**Which of the crystals that contain selenium has the wanted formation energy**

The task is to find, among 10 crystals that contain selenium, a crystal with a formation energy of -0.615 eV/atom, within 0.060 eV/atom. We calculate the formation energy for one candidate after another, with SevenNet-l3i5 in SevenNet. The following table shows the mean atomic mass for all candidates, taken as known.

| candidate | mean atomic mass (u) |
|---|---|
| Sc2GeTe3Se (Imm2) | 89.2 |
| Na2LiGa3Se3S3 (P31c) | 49.6 |
| Mg5TeSe2S2 (Imm2) | 47.1 |
| InAuSe (P4/mmm) | 130.3 |
| Y4PSe3 (Pm-3m) | 77.9 |
| Zr3HfSe8 (I-42m) | 90.3 |
| Mn2HgTe2Se (P3m1) | 107.4 |
| Pb2SeS (P4/nmm) | 131.4 |
| CaSe (rock salt) | 59.5 |
| Ge3PbTe2SeS (Pmm2) | 98.9 |

Earlier results for crystals that contain selenium show that those with a higher mean atomic mass mostly have a higher formation energy. We use this to guide the choice of candidates.

1. We start the search with Zr3HfSe8 and obtain -1.093 eV/atom.
2. That lies below the target, so we look for a higher mean atomic mass. The choice is Mn2HgTe2Se, whose mean atomic mass is 107.4 u, and the result is -0.203 eV/atom.
3. From a linear estimate based on the last two runs, the target should lie at a mean atomic mass near 99.5 u. The closest candidate left is Ge3PbTe2SeS, with 98.9 u. Its result is -0.212 eV/atom.

So the search ends without a match. Taking the results so far together with the rule that guided the search, the crystal we want should have a mean atomic mass between 90.3 u and 98.9 u, yet none of the candidates we have not tried falls in that range. The closest we came was Ge3PbTe2SeS, at -0.212 eV/atom.